### Locating a crystal with a given minimum direct gap among crystals of three elements

The task is to find, among 10 crystals of three elements, a crystal whose minimum direct gap is 3.57 eV to within 0.10 eV. Candidates are computed one by one with LDA in GPAW 26.7.0. Note for reference: the atomic positions and cells were relaxed with r2SCAN+D3(BJ) before these calculations were run.

The mean atomic mass is already known for every candidate and is listed below.

| candidate | structure | mean atomic mass (u) |
|---|---|---|
| GaInSe2 | P-3m1 | 85.6 |
| Mg4I5Br3 | Cm | 81.0 |
| AlB6N7 | Fmm2 | 13.6 |
| HfSeS | P2_1/m | 96.5 |
| MgSn3O4 | P4mm | 55.6 |
| AlPS4 | I222 | 31.0 |
| MgSn3O4 | I4mm | 55.6 |
| GaIn3S4 | Pm | 67.8 |
| MoTeS | P6_3mc | 85.2 |
| HfPtS4 | P2/m | 83.6 |

In earlier results for crystals of three elements, candidates with a higher mean atomic mass have mostly had a smaller minimum direct gap, which points the search in a useful direction. For the first candidate, MgSn3O4 (P4mm), the calculation gives 1.69 eV. The value is below the target, so we turn to a crystal with a lower mean atomic mass. For AlB6N7, at 13.6 u, the result is 3.54 eV. This is the crystal we were looking for, and the search ends here.